This search seeks the pressure at which the lattice parameter b of WP2 (C2/m) equals 3.2042 Å within 0.0030 Å, computed with PET-OMat-S in UPET 0.3.1. The accessible settings are restricted to 0, 1.5, 3, 4.5 and 6 GPa.

A first calculation at 0 GPa yields 3.2207 Å. Because pressure usually shortens the lattice parameters, a value that is too high points to 3 GPa. It gives 3.1915 Å. The linear estimate is about 1.7 GPa. Its nearest available setting, 1.5 GPa, returns 3.2060 Å. This is within tolerance of the target, and no further runs are needed.